Calculations with rev-vdW-DF2 in VASP are used to find the pressure at which SnS2 (P6_3mc) attains a volume per atom of 21.8 Å³, to within 0.2 Å³. Calculations are available only at the settings 0, 2, 4, 6 and 8 GPa.

Starting at 0 GPa, the calculation returns 23.1 Å³. Physical reasoning fixes the next step. The present value is too high, and pressure lowers the volume per atom, so the search continues with 4 GPa, giving 21.0 Å³. Following a straight line through the two latest results leads to about 2.5 GPa. The nearest setting, 2 GPa, produces 21.8 Å³. The result therefore matches the target of 21.8 Å³ within the tolerance, and no further runs are needed.